We searched 8 films that contain germanium for an ionisation energy of 8.65 eV (tolerance 0.10 eV), calculating one candidate after another with HSE06@PBE in GPAW. Before the calculations, the structures were relaxed using r2SCAN.

For each candidate, the band gap from earlier calculations is as follows:

<table>
<tr><th>candidate</th><th>crystal structure</th><th>film</th><th>band gap (eV)</th></tr>
<tr><td>SiGe3(11-20)</td><td>R3m</td><td>4.0 Å, H-capped</td><td>2.784</td></tr>
<tr><td>Ge2SnN4(010)</td><td>P2_1/m</td><td>8.0 Å</td><td>1.262</td></tr>
<tr><td>Ge2SnTe2Se(11-20)</td><td>P3m1</td><td>6.3 Å</td><td>1.148</td></tr>
<tr><td>MgGeN2(11-20)</td><td>R3m</td><td>9.6 Å</td><td>1.932</td></tr>
<tr><td>GeSnSe2(110)</td><td>Cmc2_1</td><td>8.3 Å</td><td>1.238</td></tr>
<tr><td>SiGeO4(001)</td><td>P2/c</td><td>9.3 Å</td><td>5.346</td></tr>
<tr><td>Ge2SnO6(001)</td><td>C2/c</td><td>10.6 Å</td><td>2.900</td></tr>
<tr><td>Ge2TeSe(010)</td><td>Cm</td><td>8.1 Å</td><td>1.224</td></tr>
</table>

The choice is guided by earlier results for films that contain germanium: in these, a larger band gap usually comes with a higher ionisation energy.

For GeSnSe2(110), the first candidate, the ionisation energy is 4.87 eV. That is too low, so next is a crystal with a larger band gap: SiGeO4(001), at 5.346 eV. It gives 8.71 eV. That identifies the crystal sought, and no further candidates are needed.